Using UPET with PET-OMat-S, runs at several values of the strain along [0001] under uniaxial stress are made until the mean nearest-neighbour distance of SrMnFeBiO6 (R3) is within 0.001 Å of 2.047 Å. Runs are available only at the following settings: -4.5, -3, -1.5 and 0 %.

The first calculation is done at 0 % and comes out at 2.054 Å. The value so far is too high. Since stretching a crystal usually moves its atoms apart, the next setting to try is −3 %, and it gives 2.047 Å. This is close enough to 2.047 Å, so no further runs are needed.